This entry records the search for a crystal, among 9 films with (11-20) faces, with an ionisation energy of 5.5 eV, within 0.1 eV. The ionisation energy is calculated with PBE0@PBE in GPAW, one candidate at a time. The calculations start from structures that had already been relaxed at the PBE level.

Previous calculations give the following values of the band gap for the candidates.

| candidate | crystal structure | film | band gap (eV) |
|---|---|---|---|
| YAl2InN4(11-20) | P3m1 | 8.5 Å | 3.0 |
| Cd2TeS(11-20) | R3m | 4.4 Å | 3.5 |
| Al2SbP(11-20) | R3m | 8.3 Å | 2.2 |
| CsLaNF(11-20) | R3m | 7.7 Å | 2.2 |
| Al2InSb3(11-20) | P3m1 | 6.7 Å | 1.3 |
| AlGaO3(11-20) | R-3 | 7.4 Å | 4.7 |
| AgBiAsI(11-20) | P3m1 | 8.5 Å | 1.7 |
| MgZnTe2(11-20) | P3m1 | 6.7 Å | 3.7 |
| Tl3ICl2(11-20) | P-6m2 | 4.6 Å | 4.3 |

In earlier results for films with (11-20) faces, those with a larger band gap have, for the most part, a higher ionisation energy. The selection of candidates takes this into account.

Calculated first, Al2SbP(11-20) gives an ionisation energy of 5.8 eV.

That is too high, so the next candidate has a smaller band gap: AgBiAsI(11-20), at 1.7 eV. It gives 5.9 eV.

With AgBiAsI(11-20), the value departs from the target rather than approaching it, so the band gap cannot be the sole guide. The search is continued. With the value too high, Al2InSb3(11-20) is chosen next for its smaller band gap of 1.3 eV. The calculation returns 5.5 eV.

This is close enough to the target of 5.5 eV, and the search concludes with this crystal after three runs.